## Setting the transverse strain of CeCdNi4 (F-43m) by varying the strain along [001] under uniaxial stress

The aim is the strain along [001] under uniaxial stress at which CeCdNi4 (F-43m) has a transverse strain of 0.303 %, to within 0.050 %. Calculations use PBE in VASP 6.6.1. Runs are restricted to -1.5, -0.75, +0.75 and +1.5 %, and the search is confined to these settings.

The search begins at +0.75 %, with a result of -0.275 %. It is known that a crystal that is stretched in one direction usually shrinks across it. Because the current value is too low, the next run used -0.75 % and obtained 0.278 %. That result is within the tolerance, and the search stops after two runs.